I wanted to find, among 10 crystals that contain bismuth, one with a minimum direct gap of 1.049 eV give or take 0.060 eV. Each candidate was calculated in turn with PW91 in SIESTA 5.4.2. Before these calculations, the geometries had already been relaxed with PBEsol.

The mean atomic mass is already known for every candidate, as listed below.

| candidate | structure | mean atomic mass (u) |
|---|---|---|
| ScBiO3 | P4mm | 60.39 |
| BiFeO3 | R3c | 62.56 |
| KBiO2 | R-3m | 70.02 |
| Li2LuBiS4 | C2/m | 65.76 |
| Li2NbBiO6 | R-3 | 41.18 |
| LiCr4BiO8 | I-4m2 | 39.42 |
| BiF3 | Pnma | 66.49 |
| AlBiO3 | P4mm | 56.79 |
| K4BiPCl12 | R-3m | 45.65 |
| K4NbBiCl12 | R-3m | 49.09 |

I chose the next candidate using a trend from earlier results: for crystals that contain bismuth, a higher mean atomic mass mostly means a larger minimum direct gap.

First I calculated AlBiO3 and got 2.474 eV.

This is too high, so a crystal with a lower mean atomic mass is next: K4BiPCl12, with 45.65 u. It gives 1.080 eV.

That matches 1.049 eV, so this is the crystal I was after, found in two runs.